At which biaxial strain in the (0001) plane does the volume per atom of Ag5Au4Sn3 (P3m1) reach 18.31 Å³, give or take 0.05 Å³? Calculations with PBEsol in VASP can answer that. Runs are possible at -2.4, -1.2, 0, +1.2 and +2.4 %, and at no other settings.

At 0 %, the first calculation comes out at 18.53 Å³. With the current value too high, we can use a simple physical fact. Stretching a crystal usually gives it more volume. Following this, the search moves to -1.2 % and obtains 18.32 Å³. With this result inside the tolerance, the search is complete after two runs.